## Searching films that contain silver for a target electron affinity

Among 8 films that contain silver, we seek one with an electron affinity of 5.382 eV, allowing a deviation of 0.090 eV. Each candidate is calculated separately with LDA, using GPAW.

Earlier calculations give the mean nearest-neighbour distance of each candidate, and these values are listed in the following table.

```
candidate       crystal structure                     film  mean nearest-neighbour distance (Å)
RbAgF2(001)                     –  11 Å, Ag at the surface                                2.400
CsAgGeCl6(111)                  –  11 Å, Ag at the surface                                2.434
CuAgF4(001)                P2_1/c                    5.3 Å                                1.866
AgGaS2(110)                 I-42d                    7.9 Å                                2.289
InAgAsI(11-20)                R3m                    4.3 Å                                2.544
Cu3AgO2(110)                 Cmce                    8.7 Å                                1.882
BeGaAgS3(100)                 P-1                    9.7 Å                                2.154
LiAgS(100)                   Cmcm                    4.5 Å                                2.328
```

The choice of candidates followed a trend seen in earlier results for films that contain silver, where a larger mean nearest-neighbour distance mostly comes with a smaller electron affinity. A first calculation, for LiAgS(100), returns 3.464 eV. To bring the value up, the search turns to Cu3AgO2(110), which has a smaller mean nearest-neighbour distance of 1.882 Å. Its result is 5.603 eV. That result is too high, so the next candidate is a crystal with a larger mean nearest-neighbour distance: BeGaAgS3(100), whose mean nearest-neighbour distance is 2.154 Å. It gives 5.369 eV. This crystal is therefore the one the search was looking for, found after three runs.